## A search of films that contain cadmium for a chosen electron affinity

The aim is to identify, among 8 films that contain cadmium, a crystal with an electron affinity of 4.225 eV within 0.030 eV, calculating the electron affinity of one candidate after another with r2SCAN+D4 in VASP 6.6.1. Structural relaxation was done separately, with r2SCAN, prior to the calculations reported here. Earlier calculations give the band gap of each candidate, as listed in the table below.

| candidate | crystal structure | film | band gap (eV) |
|---|---|---|---|
| ZnCd2SeS2(100) | I-4m2 | 6.1 Å | 1.94 |
| HgCdTe2(110) | Pmc2_1 | 11.9 Å | 1.09 |
| CdP2(010) | Pna2_1 | 11.0 Å | 1.09 |
| Cd2TeSe(100) | P4/nmm | 4.2 Å | 0.97 |
| MgCdS2(11-20) | R3m | 8.1 Å | 2.90 |
| CdTe(10-10) | wurtzite | 4.0 Å | 2.14 |
| CdSe(10-10) | wurtzite | 7.5 Å | 1.73 |
| CsCdBr3(10-10) | P6_3/mmc | 19.8 Å | 3.66 |

The choice is guided by earlier results for films that contain cadmium, in which the electron affinity mostly falls as the band gap rises.

The crystal MgCdS2(11-20) comes first, and its electron affinity turns out to be 3.635 eV.

As the result is too low, the search moves to a smaller band gap and takes ZnCd2SeS2(100) (1.94 eV), which comes out at 3.893 eV.

Since the result lies below the target, the next candidate should have a smaller band gap. The crystal HgCdTe2(110), with 1.09 eV, gives 4.221 eV.

The target of 4.225 eV is met by HgCdTe2(110), at 4.221 eV, after three runs in total.